**Which pressure gives Ta2MoO8 (Cmm2) the lattice parameter c I want**

At which pressure does the lattice parameter c of Ta2MoO8 (Cmm2) reach 3.8583 Å, within 0.0040 Å? I answered this with optB88-vdW calculations in CP2K 2026.2. The only settings available for runs are 0, 5, 10 and 15 GPa.

I started at 0 GPa, which gives 3.8923 Å.

The result so far is too high. Since pressure usually shortens the lattice parameters, I moved to 10 GPa, which gives 3.8312 Å.

Drawing a straight line through the last two results puts the target near 5.6 GPa. So next is 5 GPa, giving 3.8565 Å.

The target of 3.8583 Å is met within the tolerance, and the search stops.